Search among crystals of space group P3m1 that contain sulfur for a target band gap

The target was a band gap of 0.297 eV, within 0.060 eV, among 9 crystals of space group P3m1 that contain sulfur. Calculations used GLLB-SC in GPAW, one candidate at a time. Before these calculations, the structures were relaxed with PBE+D3(BJ). For all candidates, the mean atomic mass was known beforehand:

| candidate | mean atomic mass (u) |
|---|---|
| Mo2SeS3 | 61.2 |
| Al4Te2SeS | 59.3 |
| CdPbSeS | 107.7 |
| Mo4SeS7 | 57.3 |
| W3SnSeS7 | 81.1 |
| HfSn3Se6S2 | 89.4 |
| TiSnSe2S2 | 64.8 |
| ZrHfSn2S8 | 63.6 |
| W3MoSe6S2 | 98.8 |

Earlier results for crystals of space group P3m1 that contain sulfur showed that those with a higher mean atomic mass mostly had a smaller band gap. This trend guided the choice of candidates.

The first candidate was TiSnSe2S2, with a calculated band gap of 0.549 eV. Above target, so the search moved to a higher mean atomic mass: W3SnSeS7 (81.1 u) gave 0.324 eV. The match was found here, after two runs.